At what biaxial strain in the (010) plane does MgGeO3 (Cmcm) have a strain normal to the plane of 0.432 %, within 0.090 %? This is determined by calculation, using SCAN in VASP. Calculations can only be run at the following settings: -2, -1, +1 and +2 %.

A first calculation at +2 % yields -0.883 %.

The result stands too low, and a crystal that is stretched in a plane usually gets thinner across it. On that basis +1 % is chosen next and gives -0.449 %.

Drawing a straight line through the two most recent results puts the target near -1.0 %. At -1 %, the closest available setting, the result is 0.458 %.

This is within tolerance of the target, so the search ends after three runs.